For SrS (rock salt), we look for the pressure at which the band gap comes to 2.11 eV, within 0.01 eV. Each run is a calculation with PBEsol in VASP. Calculations are available only at the following settings: 0, 1, 2, 3 and 4 GPa.

At 0 GPa, the first calculation gives 2.28 eV. Since the first run already sat at one end of the range of settings and its value was too high, the remaining candidates all lie on one side of it. Of these, 1 GPa comes next, and it gives 2.24 eV.

If we draw a straight line through the last two results, it meets the target near 4.3 GPa. We run at 4 GPa, the closest setting available, and obtain 2.11 eV. The result lies within the tolerance, so no further runs are needed.